## Tuning the mean nearest-neighbour distance of GeSnSe2S2 (single layer) through the strain along a shortest lattice vector under uniaxial stress

The aim of this part of the work was to locate the strain along a shortest lattice vector under uniaxial stress for which the mean nearest-neighbour distance of GeSnSe2S2 (single layer) equals 2.510 Å within a tolerance of 0.001 Å. The calculations were carried out with PBEsol in ABINIT 10.8.3. Since runs are possible only at -2, -1, 0, +1 and +2 %, the answer is restricted to these values.

An initial calculation at +1 % yields 2.514 Å. It is known that stretching a crystal usually moves its atoms apart. As the current result was too high, this pointed to 0 % as the next setting, and the run there gave 2.512 Å. Drawing a straight line through the last two points suggests that the target is reached at roughly −1.0 %. At the nearest available setting, −1 %, the calculation yields 2.510 Å. This value lies within the tolerance, so the search was complete after three runs.